This experiment searches 14 crystals of space group R3m that contain bromine for a density of states near the Fermi level of 1.00 states/eV per atom, allowing 0.03 states/eV per atom either way. Each candidate is calculated separately with PBEsol, using VASP 6.6.1. The following values of volume per atom come from earlier calculations on the candidates.

```
candidate  volume per atom (Å³)
MnAgBr2                  24.365
GaAuBrN                  17.406
ZnCoAsBr                 19.523
Cu2SeBr                  20.938
AlCuBrN                  16.403
NiAgPBr                  17.747
Cs2WI3Br3                36.662
AgHgBr2                  32.639
K2WI3Br3                 34.279
NaTiBrN                  15.803
AuSbAsBr                 24.478
Fe2AsBr                  16.546
CoAgBr2                  23.882
In2Ni3PBr                16.337
```

The choice of candidates is guided by a trend seen in earlier results for crystals of space group R3m that contain bromine: where the volume per atom is larger, the density of states near the Fermi level is mostly higher as well.

1. Candidate 1 is CoAgBr2, giving 0.66 states/eV per atom.
2. Since the value is too low, the next crystal should have a larger volume per atom. The choice is K2WI3Br3, at 34.279 Å³, and it yields 1.01 states/eV per atom.

K2WI3Br3 meets the target of 1.00 states/eV per atom with 1.01 states/eV per atom, after two runs.